Which of the films with (110) faces has the required electron affinity

The problem is to find which of 12 films with (110) faces has an electron affinity of 4.3 eV, within 0.1 eV. The electron affinity is calculated with PBEsol in the unnamed plane-wave code, for one candidate at a time. Earlier calculations provide the band gap for every candidate. These values are collected below.

```
candidate	crystal structure	film	band gap (eV)
Ti3Pb2O8(110)	C2/m	10.6 Å	2.3
Mg2C(110)	antifluorite	15.3 Å	0.6
InAs(110)	zinc blende	12.9 Å	0.6
TaGaO4(110)	I4_1/amd	4.5 Å	2.5
ScAlN2(110)	P4/mmm	17.2 Å	1.0
LiF(110)	rock salt	21.3 Å	6.2
Cd2SeS(110)	I-42d	8.4 Å	1.5
Cs2SiF6(110)	Fm-3m	12.5 Å	6.6
Ge3Sn(110)	C2/m	4.0 Å, H-capped	2.2
AgGaS2(110)	I-42d	18.0 Å	1.4
MgZnTe2(110)	I-42d	6.7 Å	1.8
KF(110)	rock salt	3.8 Å	5.0
```

The choice is guided by a tendency seen in earlier results for films with (110) faces: a larger band gap mostly goes with a smaller electron affinity.

We begin with AgGaS2(110), for which the calculation gives 4.5 eV. Too high a value calls for a larger band gap. The next candidate is Cd2SeS(110), at 1.5 eV, and it yields 4.3 eV. The result matches the target of 4.3 eV within the tolerance, so this is the crystal we were looking for.